Finding the biaxial strain in the (0001) plane that gives Hf5Ga3 (P6_3/mcm) the wanted density

At which biaxial strain in the (0001) plane does the density of Hf5Ga3 (P6_3/mcm) reach 11.477 g/cm³, within 0.005 g/cm³? We answer this with calculations using SevenNet-0 in SevenNet 0.13.0. One practical point before we go on: calculations can be done only at -0.8, 0, +0.8 and +1.6 %.

The first run, at 0 %, gives 11.524 g/cm³.

Our result is too high, so we need to move the setting. We know that stretching a crystal usually lowers its density. That points us to +0.8 %, which gives 11.491 g/cm³.

The value moved towards the target but did not reach it, so we continue to +1.6 % and get 11.479 g/cm³.

This falls within the tolerance, so the search is finished.